# Selection among crystals of three elements by transverse speed of sound

The task is to find which of 12 crystals of three elements has a transverse speed of sound of 2.465 km/s, within 0.090 km/s. The transverse speed of sound is calculated for one candidate at a time with PET-OMat-S in UPET. The table below gives the known mean atomic mass of every candidate.

| candidate | structure | mean atomic mass (u) |
|---|---|---|
| Al4AsP3 | Amm2 | 34 |
| AlIn2Sb3 | Imm2 | 104 |
| NaLi6Sc | R-3m | 14 |
| Ca3SeS2 | P-6m2 | 44 |
| TaSi2C3 | P3m1 | 46 |
| SiGeSn2 | P3m1 | 85 |
| V3In2N | P4_132 | 66 |
| MgSiO3 | R3c | 20 |
| Ge5SnPb4 | Imm2 | 131 |
| Hf3NbO8 | Amm2 | 63 |
| GaIrRe6 | P4/mmm | 172 |
| MnGa2Fe | P4/mmm | 63 |

The selection relies on a trend seen in earlier results for crystals of three elements: a higher mean atomic mass mostly accompanies a lower transverse speed of sound.

The first calculation, for Ca3SeS2, gives 3.277 km/s.

This is above the target, so a crystal with a higher mean atomic mass is taken next: V3In2N, with a mean atomic mass of 66 u. It gives 2.910 km/s.

A linear estimate from the last two results puts the target near a mean atomic mass of 93 u. The nearest remaining candidate is SiGeSn2 (85 u), which yields 2.552 km/s.

This meets the target within the tolerance, and the crystal sought is thus identified.